Problem: determine the share of Se replaced by Te that gives Cd4Se3S (P-43m) a mean nearest-neighbour distance of 2.63 Å ± 0.01 Å. Method: PBEsol, as run in GPAW. Only the settings 0, 33.3, 66.7 and 100 % can be computed.

At 0 %, the starting point, the result is 2.57 Å.

Since the first run sat at the end of the available range and fell short of the target, the remaining candidates all lie on one side. 33.3 % is taken next and yields 2.60 Å.

From a linear estimate based on the last two runs, the target should be reached at roughly 67 %. The nearest available setting is 66.7 %, so the next run is made there. It gives 2.63 Å.

This agrees with the target of 2.63 Å to within the tolerance, which ends the search after three runs.